We are looking for a crystal among 15 crystals that contain germanium whose elastic constant C33 is 61 GPa, give or take 10 GPa. Each candidate is calculated separately with PET-OMat-S in UPET. We start from the volume per atom of each candidate, which earlier calculations provide. The table shows the values.

| candidate | structure | volume per atom (Å³) |
|---|---|---|
| Si7Ge2C | R3m | 18.91 |
| Si14GeC | P-4m2 | 19.02 |
| Zr3Co3SiGe2 | P-6 | 15.34 |
| Ge2Sn5C3 | R3m | 21.38 |
| SiGeS4 | I-4 | 24.46 |
| MgGeP2 | I-42d | 22.58 |
| TiAgGe | P-62m | 17.02 |
| Si4GeC5 | I-4 | 10.80 |
| GeSnC14 | P-42m | 7.65 |
| GeTe | R3m | 28.34 |
| MnInGe | P4/nmm | 17.81 |
| Ge4PbC5 | R3m | 13.45 |
| Na6GeTe | P-6m2 | 29.59 |
| GdCrGe3 | P6_3/mmc | 18.50 |
| Si4Ge5Sn | I-4 | 23.25 |

The choice is guided by what earlier results show for crystals that contain germanium: where the volume per atom is larger, the elastic constant C33 is mostly lower.

The search begins with GdCrGe3. Its elastic constant C33 is 135 GPa. To bring the result down, we choose Ge2Sn5C3, whose volume per atom of 21.38 Å³ is larger. Its result is 54 GPa. This is the crystal we were looking for, so the search stops here.